The task is set for Ge11Sn5 (Pm). At which share of Sn replaced by Si does its density come to 4.7 g/cm³, within 0.1 g/cm³? Calculations with PBEsol in VASP 6.6.1 are used to answer this. The runs are limited to 0, 40, 60, 80 and 100 %.

A first run at 100 % gives 4.5 g/cm³. Too low a value was returned by the first run. That run had been made at an extreme setting. For this reason the remaining candidates all lie on one side, and 80 % is taken next. The result is 4.7 g/cm³. With this, the tolerance is met after two runs. No further runs are made.